This section describes a search: at which pressure does the maximum zone-centre phonon frequency without LO shift of MgCu2 (cubic Laves) come to 415.5 cm⁻¹, within 5.0 cm⁻¹? The calculations were done with PBEsol, using VASP. The choice is limited to 0, 5, 10, 15 and 20 GPa. Runs at other settings are not possible.

A first run at 0 GPa yields 314.4 cm⁻¹.

Since the first run, at the very edge of the range, fell short of the target, the search could only move one way. The run at 10 GPa followed and returned 369.0 cm⁻¹.

Following a straight line through the last two runs leads to roughly 18.5 GPa. The closest available setting, 20 GPa, yields 412.8 cm⁻¹.

With this result inside the tolerance, the search is complete. It took three runs in total.